We want the minimum direct gap of Mg5ZnO6 (Cmmm) at 3.76 eV, within 0.01 eV. Calculations with PBEsol in Quantum ESPRESSO tell us which biaxial strain in the (001) plane achieves this. Runs are available at -1, -0.5, 0, +0.5 and +1 % and at no other setting, so the answer must be one of these.

Our first setting is 0 %. It gives 3.83 eV. Too high. With only one run we lack a direction, so we calculate at −1 % and find 3.93 eV.

We fit a straight line to the last two runs and read off about +0.70 %. The run at +0.5 %, nearest to that, gives 3.76 eV. The result matches 3.76 eV within the tolerance, which ends the search.

The following table gathers each of these runs in the sequence we performed them.

| strain (%) | minimum direct gap (eV) |
|---|---|
| 0 | 3.83 |
| −1 | 3.93 |
| 0.5 | 3.76 |